Among 11 crystals that contain palladium, we look for a maximum atomic spin moment of 3.7 μB, with a tolerance of 0.1 μB. The maximum atomic spin moment is calculated with PBEsol in VASP, one crystal after another.

For each candidate the volume per atom is already known from earlier calculations:

| candidate | structure | volume per atom (Å³) |
|---|---|---|
| VCoNi3Pd3 | P-4m2 | 12.3 |
| MnPdGe | P-62m | 14.3 |
| Eu2AlPd2 | Fdd2 | 21.9 |
| NiPd2Pt2Ge | Pmmm | 15.6 |
| FeCoNiPd | P2/m | 11.8 |
| Co3Pd2PtSi3 | Amm2 | 12.3 |
| MnFePd3Pt3 | P2/m | 14.3 |
| Fe2Co2Pd | R3m | 11.8 |
| Mn2NiPdSb2 | R3m | 17.7 |
| FeCo2Ni2Pd3 | Pm | 12.2 |
| AlFe4Pd2Bi | R3m | 14.2 |

The choice is guided by a trend seen in earlier results for crystals that contain palladium: a larger volume per atom mostly means a larger maximum atomic spin moment.

Our first choice is Co3Pd2PtSi3, with a result of 0.5 μB.

That falls short. A crystal with a larger volume per atom is next, namely NiPd2Pt2Ge at 15.6 Å³, giving 0.6 μB.

The result is below the target. Next is Eu2AlPd2, with a larger volume per atom of 21.9 Å³, which gives 6.5 μB.

A straight line through the last two points reaches the target at a volume per atom near 18.9 Å³. The best match left is Mn2NiPdSb2, with a volume per atom of 17.7 Å³, which gives 3.8 μB.

So this is the crystal that matches the target of 3.7 μB, and the search ends.